Take Si4SnPbC4 (P3m1). Which biaxial strain in the (0001) plane gives it a density of 5.33 g/cm³, to within 0.01 g/cm³? We'll find out by running rev-vdW-DF2 in VASP 6.6.1. We can't pick any setting we like. We can run at 0, +0.8, +1.6 and +2.4 %, and only there.

Let's begin at +1.6 %. We get 5.25 g/cm³. Our value is too low. Because stretching a crystal usually lowers its density, the next step is 0 %. It gives 5.41 g/cm³. A linear estimate from the last two runs says about +0.80 %. Closest available is +0.8 %. It gives 5.33 g/cm³. That is close enough to 5.33 g/cm³. The search is done after three runs.

This table collects the runs we just went through, in order.

\begin{tabular}{lr}
\hline
strain (\%) & density (g/cm³) \\
\hline
1.6 & 5.25 \\
0 & 5.41 \\
0.8 & 5.33 \\
\hline
\end{tabular}